### ZrHfSn2Se8 (C2): adjusting biaxial strain in the (010) plane to reach a prescribed minimum direct gap

The aim is to find the biaxial strain in the (010) plane at which the minimum direct gap of ZrHfSn2Se8 (C2) reaches 0.780 eV, within 0.006 eV. This is determined by a series of PBE calculations in VASP. All structures were first relaxed using PBEsol, and the present calculations were performed on these relaxed structures. Within this study, a crystal can be evaluated at -3, -2, -1 and 0 % only.

The first run, at 0 %, gives 0.897 eV.

The first run lay at the limit of the available settings, and its value is too high. Of the settings left, −1 % is taken next. The result is 0.864 eV.

A linear estimate from the last two runs places the target near −3.5 %. The closest setting available is −3 %, which yields 0.783 eV.

This agrees with the target of 0.780 eV within the tolerance, and the search ends after three runs.